Calculations with PBE, performed in GPAW, are used to determine the strain along [001] under uniaxial stress at which the volume per atom of TaNbN2 (Imm2) equals 11.10 Å³ to within 0.01 Å³. Calculations are available only at the following settings: 0, +1, +2 and +3 %.

The search begins at 0 %, where the result is 10.90 Å³. The result up to this point is too low. Given that stretching a crystal usually gives it more volume, the setting +1 % is examined next. It gives 10.96 Å³. According to a linear estimate based on the last two runs, the target should be met at about +3.3 %. At +3 %, the nearest setting that can be used, the result is 11.10 Å³. The target of 11.10 Å³ is thereby met within the tolerance, and the search stops here.